This experiment determines, with PET-OMat-S in UPET, the pressure at which Ti3WSi4 (Pmm2) has a change in volume per atom within 0.2 % of -1.2 %. No setting other than 2, 4, 6 and 8 GPa can be used in the runs.

First setting: 4 GPa. Result: -2.5 %. The value falls short of the target, and one run does not show which way to go, so 8 GPa is tried next. It gives -4.7 %. Estimate (straight line through the last two runs): about 1.6 GPa. Next run at 2 GPa, nearest available. Result: -1.3 %. With this result inside the tolerance, the search is concluded.

The runs described above are listed below in the order in which they were carried out.

```
pressure (GPa)  change in volume (%)
4                               -2.5
8                               -4.7
2                               -1.3
```